We searched for the biaxial strain in the (0001) plane that gave ReSnSe3S (P3m1) a density of states near the Fermi level of 0.586 states/eV per atom, within 0.006 states/eV per atom. The calculations used LDA in PySCF. The crystal structures had been relaxed with PBE+D3(BJ) before these calculations. Runs were possible only at -3, -2, -1 and 0 %.

At 0 %, the first run gave 0.571 states/eV per atom. The first run sat at the edge of the available settings, and its value came out too low. That left one side to search. −1 % came next and gave 0.599 states/eV per atom. The target of 0.586 states/eV per atom fell between the results for −1 % and 0 %. These were neighbours among the settings. Neither came within the tolerance. The search found no setting. The nearest result was 0.599 states/eV per atom, for −1 %. A linear estimate put the target at about −0.5 %.